The pressure that brings the density of ZnAl2GeO6 (P-6m2) to 4.699 g/cm³ ± 0.009 g/cm³ is sought, using rev-vdW-DF2 in VASP. The available settings are limited to 0, 1.5, 3 and 4.5 GPa. No other values can be run.

A first calculation at 3 GPa yields 4.644 g/cm³. Pressure raises the density. As the value is too low, 4.5 GPa is the next setting to try. It gives 4.695 g/cm³. This meets the target: 4.5 GPa gives 4.695 g/cm³, after two runs.